Among 16 crystals of space group Pm-3m, is there one whose density comes to 1.66 g/cm³, within 0.40 g/cm³? The density of each candidate is worked out in turn, using revPBE in VASP 6.6.1.

The candidates and their known values of mean atomic mass are these:

```
candidate  mean atomic mass (u)
Os                          190
Pb                          207
V                            51
Ag                          108
Nb                           93
Ca3AsP                       45
Ga                           70
Mg                           24
Y                            89
Cs                          133
Ti                           48
Ge                           73
Li                            7
In                          115
K                            39
Ru                          101
```

The choice is guided by what earlier results show for crystals of space group Pm-3m: those with a higher mean atomic mass mostly also have a higher density.

We start with Ga, which gives 5.55 g/cm³. To bring the value down, the next choice has a lower mean atomic mass: Mg, at 24 u, giving 1.43 g/cm³. This crystal is the one the search set out to find.